This section searches 10 crystals of two elements for a minimum direct gap of 6.10 eV ± 0.20 eV. Calculations use MS2 in GPAW 26.7.0, one candidate at a time. All structures had been relaxed beforehand using PBE.

Each candidate is listed with its known mean atomic mass.

```
candidate    structure  mean atomic mass (u)
ZrO2          P4_2/nmc                  41.1
TiO2              C2/m                  26.6
GaAs       zinc blende                  72.3
GaP           wurtzite                  50.3
FeSi             P2_13                  42.0
SiGe       zinc blende                  50.4
ZnS        zinc blende                  48.7
SiGe              R-3m                  50.4
Al2O3              R-3                  20.4
GaN           wurtzite                  41.9
```

In earlier results for crystals of two elements, mean atomic mass and minimum direct gap mostly move in opposite directions: a higher mean atomic mass means a smaller minimum direct gap. This informs which candidate is tried.

ZnS is calculated first. Result: 2.37 eV. This is too low, so a crystal with a lower mean atomic mass is next: TiO2, with 26.6 u. It gives 3.34 eV. Since the value is below the target, Al2O3 is chosen for its lower mean atomic mass (20.4 u). Result: 6.13 eV. Search complete: this crystal meets 6.10 eV.